Matching a prescribed ionisation energy within a set of films that contain potassium

This section seeks, among 10 films that contain potassium, one whose ionisation energy is 9.21 eV within 0.20 eV. Each candidate is calculated in turn with PBE in the unnamed plane-wave code. For each candidate, the band gap is already known from earlier calculations and is given in the following table.

```
candidate           crystal structure                     film  band gap (eV)
K2Au2GeSe4(010)                  Fddd                   14.0 Å          1.427
CsKPtBr3Cl3(11-20)                R3m                   11.2 Å          1.678
K2PtC2(11-20)                   P-3m1                    7.8 Å          0.382
K6Au6Ge3Se8S4(010)                  –   10 Å, S at the surface          1.529
KBrO3(11-20)                      R3m                   15.1 Å          4.172
K3Ag2Cl5(110)                       –  11 Å, Ag at the surface          2.296
KAlF4(100)                      I-4m2                    7.3 Å          6.396
K4ZnP2(11-20)                    R-3m                    5.7 Å          0.539
KBiS2(11-20)                     R-3m                   10.4 Å          1.239
RbKY2F8(11-20)                      –   8 Å, Rb at the surface          6.384
```

Among films that contain potassium, a larger band gap has mostly gone with a higher ionisation energy in earlier results, and the choice of candidates follows this.

First, KBiS2(11-20) is calculated, giving an ionisation energy of 4.39 eV. The result is too low, so the next candidate should have a larger band gap: RbKY2F8(11-20), at 6.384 eV, which gives 7.53 eV. To bring the value up, the next candidate is KAlF4(100), whose band gap is larger at 6.396 eV. The result is 9.07 eV. Here the tolerance is met, and this crystal is the one that was looked for.